Of 11 films that contain mercury, one with a band gap of 1.32 eV, within 0.06 eV, is sought. Each candidate is calculated in turn with PBEsol in the unnamed plane-wave code. Values of mean nearest-neighbour distance from earlier calculations are as follows.

| candidate | crystal structure | film | mean nearest-neighbour distance (Å) |
|---|---|---|---|
| InHgPSe(11-20) | R3m | 12.6 Å | 2.52 |
| CdHgS2(100) | Pna2_1 | 14.3 Å | 2.48 |
| Zn3Ga3Au2Hg(10-10) | – | 12 Å, Hg at the surface | 2.66 |
| Zn2Cd2HgS5(11-20) | R3m | 6.0 Å | 2.37 |
| MgHgTe2(110) | I-42d | 11.4 Å | 2.76 |
| Cd4HgTe5(100) | I-4 | 5.1 Å | 2.70 |
| Zn3Hg2S5(11-20) | – | 8 Å, S at the surface | 2.33 |
| HgGeS(11-20) | – | 9 Å, Ge at the surface | 2.49 |
| KHgAs(11-20) | P6_3/mmc | 6.8 Å | 2.79 |
| MgHg2(001) | C2/m | 20.3 Å | 2.93 |
| Zn2CdHgS4(11-20) | P3m1 | 9.8 Å | 2.34 |

In earlier results for films that contain mercury, the band gap is mostly smaller where the mean nearest-neighbour distance is larger. This is used to select among the candidates.

For Cd4HgTe5(100), the first candidate, the band gap is 1.61 eV. Too high. Next candidate, larger in mean nearest-neighbour distance: KHgAs(11-20) (2.79 Å), with 0.21 eV. Estimate (straight line, last two results): mean nearest-neighbour distance of 2.72 Å. Remaining candidate closest to it: MgHgTe2(110), 2.76 Å. Result: 1.36 eV. This meets the target of 1.32 eV, so the search ends with this crystal.